Minimum optical phonon frequency across crystals of the WC type: finding a suitable candidate

The task is to find which of 13 crystals of the WC type has a minimum optical phonon frequency of 64.67 cm⁻¹, within 10.00 cm⁻¹. The minimum optical phonon frequency is computed with SevenNet-l3i5 in SevenNet, one candidate at a time.

The volumes per atom of the candidates, known from earlier calculations, are as follows:

| candidate | volume per atom (Å³) |
|---|---|
| IrRu | 14.3 |
| VN | 8.6 |
| NbC | 11.7 |
| NbP | 16.1 |
| WN | 10.4 |
| MoC | 10.5 |
| AlCu | 13.5 |
| NbN | 11.1 |
| TaN | 11.0 |
| CoCu | 11.4 |
| ZrHf | 23.0 |
| LiRh | 13.6 |
| MoN | 10.3 |

In earlier results for crystals of the WC type, candidates with a larger volume per atom mostly showed a lower minimum optical phonon frequency. That trend guides the selection here.

The calculation for TaN, our first candidate, returns 388.10 cm⁻¹.

That is above the target, so the next candidate should have a larger volume per atom: NbP, whose volume per atom is 16.1 Å³. It gives 320.98 cm⁻¹.

To bring the value down toward the target, we try a larger volume per atom. ZrHf, at 23.0 Å³, gives 64.38 cm⁻¹.

That result is within the tolerance, so this crystal is the one sought.